Finding the biaxial strain in the (0001) plane at which TaNbTe2S2 (P-6m2) reaches a chosen strain normal to the plane

Our question concerns TaNbTe2S2 (P-6m2): for which biaxial strain in the (0001) plane is its strain normal to the plane equal to -1.75 %, within a tolerance of 0.30 %? We answer it by calculation, using GPAW with PBE+D3(BJ). The calculations can be carried out only at the following settings: -3, -1.5, +1.5 and +3 %.

At -1.5 %, the calculated value is 1.29 %. The value so far is too high. We know that a crystal that is stretched in a plane usually gets thinner across it, so the next setting to try is +1.5 %. It gives -0.93 %. A straight line through the last two results reaches the target at about +2.6 %. The nearest available setting is +3 %, which gives -1.75 %. This lies within the tolerance, and we stop the search at this point.